The question here is which of 11 crystals that contain mercury has a band gap of 2.5 eV, to within 0.1 eV. We calculate the band gap for one candidate at a time with HSE12s in VASP 6.6.1. Structures were not relaxed in these runs but taken from a prior relaxation with r2SCAN. Below, each candidate is listed with its known mean atomic mass.

| candidate | structure | mean atomic mass (u) |
|---|---|---|
| Hg2GeSnP4 | I-4 | 90 |
| ZnHgS2 | Pmc2_1 | 83 |
| Cu2HgPbSeS3 | Cm | 89 |
| HgO | rock salt | 108 |
| Cu2HgGeSeS3 | Cm | 72 |
| HgS | wurtzite | 116 |
| HgSe | rock salt | 140 |
| Hg2GeSnAs4 | I-4 | 112 |
| ZnHg3S4 | P6_3mc | 99 |
| Cu4Hg2GePbSe2S6 | Cm | 80 |
| Zn3HgS4 | P6_3mc | 66 |

Previous results for crystals that contain mercury point to a trend: a higher mean atomic mass mostly comes with a smaller band gap. The search follows this trend. Starting with ZnHg3S4, the result is 1.2 eV. The result is too low. Choosing a lower mean atomic mass, we take Zn3HgS4, whose mean atomic mass is 66 u, and get 2.5 eV. The result meets the target of 2.5 eV, so this is the crystal we wanted.